For AlGaAg2O4 (C2/m), the pressure is sought at which the density comes to 7.220 g/cm³, with a tolerance of 0.040 g/cm³. Each run uses PBEsol as implemented in VASP. The available runs are restricted to the settings 0, 5, 10, 15 and 20 GPa.

At 5 GPa, the first run yields 7.430 g/cm³. The last value was too high. Because pressure raises the density, the search continued at 0 GPa, where the value is 7.201 g/cm³. The result agrees with the target of 7.220 g/cm³ within the tolerance, so no further run is needed.